Target: a maximum gap near the Fermi level of 2.628 eV, give or take 0.100 eV. Candidates: 12 point defects in crystals that contain indium. Method: r2SCAN in the unnamed plane-wave code, one crystal per run.

Earlier calculations give the distance to the site's neighbours for each candidate, as follows.

| candidate | crystal structure | defect | mean distance to neighbours (Å) |
|---|---|---|---|
| ScAl2InN4 | I-4 | Y-doped, cell of 32 atoms | 2.22 |
| In4CuAg3Te8 | P-4 | Cd-doped, cell of 32 atoms | 2.83 |
| Y3In2N5 | R-3m | Zn-doped, cell of 30 atoms | 2.38 |
| ScAlIn2O6 | R3 | Y-doped, cell of 40 atoms | 2.22 |
| Sc3Zn2InO8 | Cm | Zr-doped, cell of 28 atoms | 2.03 |
| Ga3In2Sb5 | C2 | Zn-doped, cell of 30 atoms | 2.63 |
| AlIn6As7 | Cm | Ga-doped, cell of 28 atoms | 2.49 |
| InTe | – | Sb-doped, sheet, cell of 36 atoms | 2.79 |
| Sc2AlInO6 | R3 | Cd-doped, cell of 40 atoms | 2.22 |
| AlGa2In2P5 | Cm | Sn-doped, cell of 30 atoms | 2.58 |
| GaInHgTe4 | I-4 | Si-doped, cell of 35 atoms | 2.58 |
| Mg2InSbN4 | Pmn2_1 | Au-doped, cell of 32 atoms | 2.30 |

For point defects in crystals that contain indium, earlier results point one way: a larger distance to the site's neighbours mostly comes with a smaller maximum gap near the Fermi level. The choice of candidate follows this.

Starting with Sb-doped InTe, we get a maximum gap near the Fermi level of 1.210 eV. Below target. Next is Ga-doped AlIn6As7, with a smaller distance to the site's neighbours of 2.49 Å. Result: 0.405 eV. Ga-doped AlIn6As7 moves us away from the target instead of toward it. The distance to the site's neighbours alone does not settle it. We go on searching. Since that is too low, we pick a crystal with a smaller distance to the site's neighbours, namely Zr-doped Sc3Zn2InO8 at 2.03 Å. It gives 2.808 eV. The result is above the target, so we move to a larger distance to the site's neighbours. Y-doped ScAl2InN4 has 2.22 Å and gives 2.662 eV. That settles it. This crystal is the one looked for.